## Finding the pressure that gives LiMg (CsCl type) the wanted mean nearest-neighbour distance

The task here is to find the pressure at which LiMg (CsCl type) has a mean nearest-neighbour distance of 2.85 Å, allowing 0.01 Å either way. The calculations use PBE in Quantum ESPRESSO. For this question, I am limited to 0, 1.5, 3 and 6 GPa.

My first run is at 0 GPa. The result is 2.97 Å. My result is too high at this point. Since pressure usually brings the atoms closer together, the next setting should be 1.5 GPa. It gives 2.92 Å. The linear estimate from the last two runs puts the target at about 3.6 GPa. The nearest setting I can use is 3 GPa, and there I get 2.88 Å. I am moving the right way but have not arrived yet. The next run, at 6 GPa, gives 2.81 Å. Between the neighbouring settings 3 GPa and 6 GPa the result passes 2.85 Å, but neither of them comes within the tolerance. Of the two, 3 GPa is closer, giving 2.88 Å. If I draw a straight line between them, it meets the target at roughly 4.3 GPa.